### Lattice parameter c of SnO2 (rutile) as a function of pressure

Task: find the pressure that brings the lattice parameter c of SnO2 (rutile) to 3.2552 Å (tolerance 0.0020 Å). Method: revPBE+D3, program: SIESTA 5.4.2. The set of settings for which results can be obtained is limited to 0, 4, 8 and 12 GPa.

First run: 0 GPa, result 3.2801 Å.

With the value too high, the next setting is chosen on the side indicated by physics: pressure usually shortens the lattice parameters. This gives 8 GPa, with the result 3.2548 Å. The tolerance is met, so no further run is needed.